An electron affinity of 3.81 eV, with a tolerance of 0.08 eV, is to be found among 11 films with (110) faces. Each candidate is calculated separately with PBEsol in GPAW.

Earlier calculations provide band gap for all candidates, as summarised below.

```
candidate,crystal structure,film,band gap (eV)
Nb2O5(110),C2/m,7.3 Å,2.77
NaBr(110),rock salt,8.4 Å,3.71
InSb(110),zinc blende,4.6 Å,1.04
Pb4Se3S(110),P4/mmm,6.0 Å,1.20
HfSiO4(110),I4_1/amd,11.6 Å,4.57
ZnCdTeSe(110),–,"9 Å, Se at the surface",1.26
Hg2TeSe(110),Pmc2_1,11.6 Å,0.38
ZrTiO4(110),C2/m,3.6 Å,3.68
TaNO(110),C2/m,11.1 Å,2.13
Cs2RbI3(110),I4/mmm,3.8 Å,3.92
TlBr(110),rock salt,4.6 Å,3.37
```

For films with (110) faces, earlier results show that a larger band gap mostly goes with a smaller electron affinity. This was used to guide the choice.

The search begins with Pb4Se3S(110). Its electron affinity comes out as 3.18 eV.

Too low a value is obtained, so the search moves to a smaller band gap. Hg2TeSe(110), at 0.38 eV, gives 4.70 eV.

The linear estimate based on the last two points gives a band gap of about 0.86 eV. Among the candidates not yet calculated, InSb(110) is closest at 1.04 eV. It gives 3.78 eV.

The result lies within tolerance, so this is the crystal being searched for.